### Identification of a crystal with a given effective hole mass among crystals that contain zirconium

It was to be determined which of 11 crystals that contain zirconium has an effective hole mass of 1.772 mₑ within 0.060 mₑ. Candidates were calculated one after the other using SIESTA at the PBEsol level. Structural relaxation had been performed with PBE before the calculations reported here. For each candidate, the band gap was determined in earlier calculations. These values are listed in the following table.

\begin{tabular}{lrr}
\hline
candidate & structure & band gap (eV) \\
\hline
Zr3HfS8 & I-42m & 0.8 \\
Zr2Pt2SiGe & R3m & 1.3 \\
Zr2GeO6 & P-3m1 & 1.9 \\
ZrTi3O8 & P-4m2 & 2.0 \\
KZr2BiO6 & Amm2 & 3.2 \\
Ba3ZrSn2O9 & P4/mmm & 0.9 \\
CsLaZr2O6 & Amm2 & 3.0 \\
ZrHfSi2Ge2N8 & Pm & 1.9 \\
Zr3GeO8 & P-4m2 & 0.9 \\
Zr6SiGeO16 & C2 & 3.9 \\
ZrGe3Sn2O9 & P-3m1 & 1.9 \\
\hline
\end{tabular}

For crystals that contain zirconium, it was found earlier that the effective hole mass is mostly larger where the band gap is larger. This trend is used in selecting candidates.

For Zr2Pt2SiGe, calculated first, the result was 0.454 mₑ. The value falls short of the target. Accordingly, Zr6SiGeO16, whose band gap is larger at 3.9 eV, was calculated next and yielded 2.056 mₑ. Drawing a straight line through the previous two results pointed to a band gap of about 3.4 eV. Among those left, KZr2BiO6 (3.2 eV) was closest. Its result was 1.786 mₑ. This crystal is therefore the one that was sought, and the search is ended.